Task: find the share of S replaced by Te at which SnS2 (P4_2/nmc) has a lattice parameter a of 3.7629 Å ± 0.0200 Å, using r2SCAN+D3(BJ) in the unnamed code. No setting other than 0, 12.5, 50, 75 and 100 % can be run.

Starting point: 100 %, giving 4.2634 Å.

The first run used an end setting of the range and its result was too high, so only settings on one side remain. The next is 50 %, which gives 4.0137 Å.

Right direction, too small a step. The next run is further on, at 12.5 %, and gives 3.8137 Å.

From a straight line through the last two points, the target lies at about 3 %. At 0 %, the nearest available setting, the run gives 3.7582 Å.

The result is close enough to 3.7629 Å, and the search ends here.